Finding the pressure that gives BaSrNb2O6 (P4/mmm) a target lattice parameter c

We look for the pressure at which BaSrNb2O6 (P4/mmm) has a lattice parameter c of 8.006 Å, within 0.010 Å, and run r2SCAN calculations in VASP to find it. For this question, the data set offers runs at 0, 5, 10 and 20 GPa and nowhere else.

At 0 GPa, the first calculation yields 8.135 Å.

The current value is too high, and pressure usually shortens the lattice parameters. The search therefore continues with 10 GPa, where it finds 8.004 Å. This lies within the tolerance, so the search stops.